Calculations with r2SCAN in the unnamed code are used to find out at which share of Cu replaced by Zn the maximum gap near the Fermi level of AlGaCu2S4 (I-42m) equals 0.843 eV, within 0.020 eV. Only the following settings are available for runs: 0, 6.25, 10 and 25 %.

At 6.25 %, the starting point, the result is 1.200 eV. We are above the target and do not yet know in which direction the value falls, so a second run is made at 10 %. It yields 1.154 eV. The last step went the right way but not far enough, so we go further, to 25 %. This gives 0.853 eV. This result is close enough to the target of 0.843 eV, and we stop here after three runs.